To determine at which pressure the lattice parameter a of TaMo7 (C2/m) comes to 5.3985 Å (within 0.0050 Å), we performed a series of PET-OMAD-S calculations with UPET 0.3.1. Runs can be carried out only at 0, 4, 8 and 16 GPa, with no intermediate settings.

A first calculation at 0 GPa gives a value of 5.4534 Å. It is known that pressure usually shortens the lattice parameters. As the value reached so far is too high, the search moves to the side this points to, where 8 GPa gives 5.3980 Å.

This value is within the tolerance, so the search ends after two runs. By interpolating between the calculated points, we estimate that exactly 5.3985 Å is reached near 7.93 GPa.